The goal is a density of 7.495 g/cm³, within 0.200 g/cm³, among 12 crystals of space group P6/mmm that contain aluminium. We calculate candidates one by one with PBEsol in the unnamed plane-wave code. Below, each candidate comes with its known mean atomic mass.

| candidate | mean atomic mass (u) |
|---|---|
| Nb4Al3 | 64.7 |
| LaAl3Pd2 | 72.1 |
| HfAl2 | 77.5 |
| LaAl2 | 64.3 |
| TbYAl4 | 59.3 |
| NbAl2 | 49.0 |
| Ta4Al3 | 115.0 |
| VAl2 | 35.0 |
| LaTiAl4 | 49.1 |
| Al2Mo | 50.0 |
| KAl4IO6 | 30.8 |
| AlP2 | 29.6 |

We choose candidates using a trend from earlier results for crystals of space group P6/mmm that contain aluminium: where the mean atomic mass is higher, the density is mostly higher.

We begin with Ta4Al3 and obtain a density of 11.676 g/cm³. The result is too high. Next comes LaAl3Pd2, whose mean atomic mass is lower at 72.1 u, and it yields 6.577 g/cm³. A straight line through the last two results puts the target at a mean atomic mass of about 79.8 u. Of the crystals left, HfAl2 comes nearest, with 77.5 u. It gives 7.450 g/cm³. This is the crystal we look for, and no further candidates are needed.